We look for a density of states near the Fermi level of 1.3 states/eV per atom, within 0.1 states/eV per atom, among 9 crystals of the WC type that contain cobalt. The density of states near the Fermi level is calculated with SCAN in VASP, one candidate at a time. The crystal structures were relaxed beforehand with a different method, PBEsol.

The table below gives the known mean atomic mass of each candidate.

\begin{tabular}{lr}
\hline
candidate & mean atomic mass (u) \\
\hline
MnCo & 56.94 \\
CdCo & 85.67 \\
CoAg & 83.40 \\
CoRh & 80.92 \\
FeCo & 57.39 \\
CoCu & 61.24 \\
ZnCo & 62.16 \\
MgCo & 41.62 \\
TiCo & 53.40 \\
\hline
\end{tabular}

Among crystals of the WC type that contain cobalt, a higher mean atomic mass mostly goes with a lower density of states near the Fermi level, according to earlier results. That helps us pick the next candidate.

First candidate: CoAg. Its density of states near the Fermi level is 0.5 states/eV per atom.

The result is too low. We move to a lower mean atomic mass and take TiCo (53.40 u). It gives 1.3 states/eV per atom.

So the search ends here, after two runs. This is the crystal we wanted.